The aim is to find the biaxial strain in the (110) plane that brings the density of Ge (diamond) to 5.42 g/cm³, within a tolerance of 0.01 g/cm³. The calculations are carried out with OFR2 in VASP. Only the settings -1.5, -1, -0.5 and 0 % were available for the calculations.

The first run, at 0 %, gave 5.34 g/cm³.

Given that stretching a crystal usually lowers its density, a value that is too low indicates on which side the next setting should lie. Accordingly, -0.5 % was chosen and gave 5.38 g/cm³.

According to a linear estimate based on the last two runs, the target lies at about -1.00 %. The nearest possible setting is -1 %, and it gave 5.42 g/cm³.

This result falls within the accepted tolerance around the target of 5.42 g/cm³. No further setting was tested.